Which of the crystals that contain aluminium has the mean nearest-neighbour distance we want

Among 12 crystals that contain aluminium, which one has a mean nearest-neighbour distance of 2.10 Å, within 0.02 Å? We calculate the mean nearest-neighbour distance one candidate at a time with TPSS in VASP 6.6.1.

Each candidate's mean atomic mass is already available, as listed here:

| candidate | mean atomic mass (u) |
|---|---|
| Al2InBP4 (P3m1) | 37.9 |
| Al7GaN8 (Pmm2) | 23.2 |
| Sc3AlO6 (R3) | 25.8 |
| Al2Ga3N5 (I-4m2) | 33.3 |
| AlAg (WC type) | 67.4 |
| AlIn3Sb3N (R3m) | 93.8 |
| AlGa2SbN2 (P3m1) | 52.7 |
| Sc5AlN6 (R32) | 28.0 |
| AlInAsP (Pmm2) | 61.9 |
| GaAlAs2 (P-4m2) | 61.6 |
| Al2GaN3 (P3m1) | 27.6 |
| AlPS4 (I-4) | 31.0 |

Among earlier results for crystals that contain aluminium, those with a higher mean atomic mass mostly have a larger mean nearest-neighbour distance, so that is what guides the choice here.

First up is Al2InBP4, which gives 2.26 Å. We're above the target, so we pick Sc3AlO6, whose mean atomic mass of 25.8 u is lower. That gives 1.98 Å. A straight line through the last two results puts the target at a mean atomic mass of about 31.0 u. Among the candidates left, AlPS4 comes nearest with 31.0 u, and it gives 2.10 Å. So this is the crystal we were looking for.